SiC2N4 (Pn-3m): finding the pressure that gives a target maximum zone-centre phonon frequency without LO shift

This study searches for the pressure that brings the maximum zone-centre phonon frequency without LO shift of SiC2N4 (Pn-3m) to 2491.88 cm⁻¹, to within 4.00 cm⁻¹, using r2SCAN+D4 calculations in the unnamed plane-wave code. Only the settings 0, 1, 2, 3 and 4 GPa were available for the runs.

We start at 0 GPa, where the calculation yields 2465.51 cm⁻¹. The opening run sat at one end of the available settings, and the value it produced was too low. The remaining candidates all lie on one side, so 2 GPa comes next. Its result is 2502.98 cm⁻¹. According to a straight line through the previous two runs, the target lies at about 1.4 GPa. At 1 GPa, the setting closest to this, the calculation gives 2484.47 cm⁻¹. Both neighbouring settings, 1 GPa and 2 GPa, miss the tolerance, although the target of 2491.88 cm⁻¹ lies between their results. The search therefore reports 1 GPa as the closest, with 2484.47 cm⁻¹. Interpolating linearly between the two results gives an estimate of about 1.4 GPa.